Calculations with LAK in VASP 6.6.1 were run to find the biaxial strain in the (0001) plane that brought the band gap of Zr2HfPb3O9 (P3m1) to 3.54 eV within 0.03 eV. Runs were possible only at -1.5, 0, +1.5 and +3 %.

At +1.5 %, the initial run yielded 3.59 eV.

Too high. A further run at -1.5 % was made to establish the direction and returned 3.67 eV.

By linear estimate from the two latest runs, the target lay near +3.4 %. The next run used +3 % and gave 3.46 eV.

Although 3.54 eV fell between the results for +1.5 % and +3 %, neither was within the tolerance, and these two settings were adjacent. The closest run was +1.5 %, which gave 3.59 eV. By linear interpolation, the target corresponded to about +2.1 %.

All runs from the steps above were collected in the table below, earliest first.

| strain (%) | band gap (eV) |
|---|---|
| 1.5 | 3.59 |
| -1.5 | 3.67 |
| 3 | 3.46 |